# Tuning the density of AlGaIn4As6 (Cm) by changing the pressure

The task was to find the pressure that brought the density of AlGaIn4As6 (Cm) to 5.254 g/cm³, within 0.020 g/cm³. Each run was an r2SCAN calculation done in VASP 6.6.1. We could only run calculations at 0, 1, 2, 3 and 4 GPa, so we limited the search to these settings.

We began with a run at 3 GPa, which gave 5.486 g/cm³. We were too high at this stage. Since pressure raises the density, we moved to 2 GPa, on the side that should correct this. That run gave 5.413 g/cm³.

A straight line through the last two runs reached the target at about −0.2 GPa. The nearest setting available was 0 GPa, which gave 5.254 g/cm³. That result fell within the tolerance of the target, and we ended the search after three runs.

For reference, every run from the steps above is collected here in the order it was carried out.

<table>
<tr><th>pressure (GPa)</th><th>density (g/cm³)</th></tr>
<tr><td>3</td><td>5.486</td></tr>
<tr><td>2</td><td>5.413</td></tr>
<tr><td>0</td><td>5.254</td></tr>
</table>